The task was to find the biaxial strain in the (0001) plane that brought the density of Mn3Fe2Pt (P-3m1) to 10.76 g/cm³, within 0.02 g/cm³. Calculations were done with PET-OMat-S in UPET. The available runs covered -3.6, -2.4, -1.2 and 0 % and no other settings.

At 0 %, the first result was 10.48 g/cm³.

The result so far was too low. It is known that stretching a crystal usually lowers its density, so -2.4 % was chosen next and gave 10.76 g/cm³. This met the target of 10.76 g/cm³ within the tolerance after two runs in total.